Out of 11 crystals of space group F-43m, we want one whose volume per atom comes to 10.7 Å³, with a tolerance of 0.6 Å³. The volume per atom is computed with PW91 in VASP, one candidate after another. The table below lists the mean atomic mass of each candidate, which is already known.

```
candidate	mean atomic mass (u)
TaTeS	113.54
MoTeS	85.20
NiCuAgSn	87.20
Si5GeN8	23.22
BaSrZrSnO6	53.09
GeSn5N8	55.59
SrCaOsH6	36.00
Hf5GeN8	76.94
CaLiPb2	115.35
CaLiZn2	44.44
TaMnAlCo	80.45
```

The choice is guided by what earlier results show for crystals of space group F-43m: where the mean atomic mass is higher, the volume per atom is mostly larger as well.

The first candidate is CaLiPb2, and its volume per atom comes out as 29.0 Å³. Too high. We pick Si5GeN8, whose mean atomic mass is lower at 23.22 u, and obtain 8.7 Å³. Fitting a straight line to the last two results gives a mean atomic mass of about 32.30 u. The best match left is SrCaOsH6 (36.00 u), which comes out at 11.5 Å³. The search stops here with no hit. Judging from the results and the selection rule, the mean atomic mass of the wanted crystal should lie between 23.22 u and 36.00 u, and no candidate left on the list has a mean atomic mass in that window. For reference, the nearest value came from SrCaOsH6: 11.5 Å³.